# Searching among crystals of space group Imm2 that contain arsenic for a given band gap

Our search covers 12 crystals of space group Imm2 that contain arsenic. The target is a band gap of 2.386 eV with a tolerance of 0.080 eV. Each step is one calculation with GLLB-SC in GPAW 26.7.0. A different method, PBEsol, was used to relax the structures first.

We start from what is known. The following table lists the mean atomic mass of each candidate.

\begin{tabular}{lr}
\hline
candidate & mean atomic mass (u) \\
\hline
Al2BAs3 & 48.26 \\
GaIn2AsP2 & 72.71 \\
Ga5As3P2 & 63.53 \\
Ga5SbAs4 & 77.01 \\
In2BSbAs2 & 85.34 \\
As3N5 & 36.85 \\
Al2InAsP2 & 50.94 \\
Al3AsP2 & 36.30 \\
Al2GaAs2P & 50.75 \\
Ga3AsP2 & 57.67 \\
AlIn2AsP2 & 65.58 \\
Ga3SbAs2 & 80.13 \\
\hline
\end{tabular}

We can make use of earlier results for crystals of space group Imm2 that contain arsenic. In those, the mean atomic mass and the band gap mostly move in opposite directions, so a higher mean atomic mass points to a smaller band gap.

1. Our first calculation is for Ga3SbAs2. The band gap is 0.377 eV.
2. The result falls short of the target. So we look for a lower mean atomic mass and take Al2BAs3, with 48.26 u. Its result is 1.324 eV.
3. We are below the target, so the next crystal should have a lower mean atomic mass. Al3AsP2 fits, with 36.30 u, and gives 2.580 eV.
4. Drawing a straight line through the last two results, we expect the target near a mean atomic mass of 38.15 u. The closest remaining candidate is As3N5 at 36.85 u, and it gives 2.167 eV.

In all, four runs were made, and none produced the crystal we were after. The rule that steered the search, read together with these results, places the wanted mean atomic mass between 36.30 u and 36.85 u. No untried candidate has a value there. The closest was Al3AsP2, at 2.580 eV.